This example searches among 11 films that contain iridium. The goal is a surface energy of 2.3 J/m², within 0.1 J/m². Each run calculates one candidate with PET-MAD-S 1.6 in UPET 0.3.1. Each candidate's mean nearest-neighbour distance is known from earlier calculations and is shown in the table.

```
candidate      crystal structure   film  mean nearest-neighbour distance (Å)
PtIrSiGe(100)             Pmn2_1  7.2 Å                               2.3776
IrW(100)                    Pmma  6.7 Å                               2.6729
IrRe3(100)                I4/mmm  5.8 Å                               2.6870
PtIrSi2(100)              Pmn2_1  3.5 Å                               2.3630
IrRuGe2(010)              Pmn2_1  5.9 Å                               2.4821
FeIr3(111)            Cu3Au type  6.5 Å                               2.5785
IrWO4(100)                  Cmmm  9.9 Å                               1.9352
ScIr3(111)            Cu3Au type  9.0 Å                               2.7132
PtIr3(0001)             P6_3/mmc  4.5 Å                               2.6411
Rh2IrSn(100)              I4/mmm  7.9 Å                               2.6830
Al3Cu2Ir(100)               Cmmm  6.3 Å                               2.5308
```

What do earlier results tell us? For films that contain iridium, the surface energy is mostly higher when the mean nearest-neighbour distance is larger. We pick candidates with this in mind.

We start with FeIr3(111). The result is 2.7 J/m².

This is too high. So we pick a crystal with a smaller mean nearest-neighbour distance: IrRuGe2(010), with 2.4821 Å. It gives 2.3 J/m².

This matches the target of 2.3 J/m², so this crystal is the answer.